# Search among crystals that contain titanium for a given minimum direct gap

Candidates are drawn from 12 crystals that contain titanium, and for each in turn the minimum direct gap is calculated with r2SCAN in VASP. The aim is a value of 4.84 eV, within 0.10 eV.

For each candidate, the mean nearest-neighbour distance has already been calculated. The values are as follows.

```
candidate              mean nearest-neighbour distance (Å)
YTi2AuO6 (Pmn2_1)                                     1.95
TiSnS4 (Imma)                                         2.47
ZrTi2O6 (Immm)                                        2.08
HfTi3O8 (C2/m)                                        1.97
HfTi2Pb3S9 (Cmmm)                                     2.49
TiIrAs (half-Heusler)                                 2.56
TiC (zinc blende)                                     2.05
TiSi3O8 (P3)                                          1.63
ZrHf2TiO8 (I-42m)                                     1.97
HfTi3O8 (P2)                                          1.90
Ba2HfTiO6 (Amm2)                                      2.13
Ti2GeO6 (C2)                                          1.77
```

Among crystals that contain titanium, a larger mean nearest-neighbour distance has mostly gone with a smaller minimum direct gap in earlier results, and the choice is guided by this.

TiC is taken first. Its minimum direct gap is 0.69 eV. The value lies below the target, so TiSi3O8, whose mean nearest-neighbour distance of 1.63 Å is smaller, is calculated next, giving 4.87 eV. The result falls within the tolerance of the target, so this is the crystal being sought.